Among 15 crystals of space group I4/mmm, the one with a Debye temperature of 247.90 K, within 20.00 K, is sought. The Debye temperature is calculated with MACE-MPA-0 in MACE 0.3.16 for one candidate at a time.

The volume per atom of each candidate, known from earlier calculations, is listed below.

| candidate | volume per atom (Å³) |
|---|---|
| BaPd2P2 | 19.31 |
| Hf2Ti2VN5 | 10.46 |
| TaNi2Si2 | 12.74 |
| La2YO2 | 28.50 |
| K5Sr2Bi3 | 44.77 |
| MnCo5Ni2 | 11.14 |
| Sr4Sb2O | 30.96 |
| Rb5Sr2As3 | 39.46 |
| Ba4HfTi2SnO12 | 13.90 |
| Ce2CuO4 | 13.43 |
| Ba3Bi2O6 | 19.96 |
| K2Na2HCl3 | 26.29 |
| SrO2 | 14.76 |
| NbP2 | 14.29 |
| Sc2Al4FeGe2 | 17.16 |

Candidates are selected using a trend found in earlier results for crystals of space group I4/mmm: those with a larger volume per atom mostly have a lower Debye temperature.

A first calculation is made for Rb5Sr2As3, yielding 163.03 K.

A smaller volume per atom is sought in the next candidate because the last result lies below the target. This leads to Sr4Sb2O, with 30.96 Å³, which gives 250.65 K.

This crystal is therefore accepted as the one looked for, and the search is concluded.